Setting the volume per atom of Ni7PdSiGe7 (Pm) by varying the biaxial strain in the (001) plane

At which biaxial strain in the (001) plane does the volume per atom of Ni7PdSiGe7 (Pm) come to 13.76 Å³, within 0.01 Å³? This is determined with SevenNet-l3i5 in SevenNet. No settings other than -1.6, -0.8, 0, +0.8 and +1.6 % were considered in the runs.

At 0 %, the first run yields 13.80 Å³. So far the value is too high. -1.6 % is tried next, since stretching a crystal usually gives it more volume. It gives 13.72 Å³.

Linear estimation from the last two results gives about -0.80 %. At -0.8 %, the nearest setting available, 13.76 Å³ is obtained. The target is thus met within the tolerance after three runs.

The complete sequence of runs is given in the table below.

```
strain (%)  volume per atom (Å³)
0                          13.80
-1.6                       13.72
-0.8                       13.76
```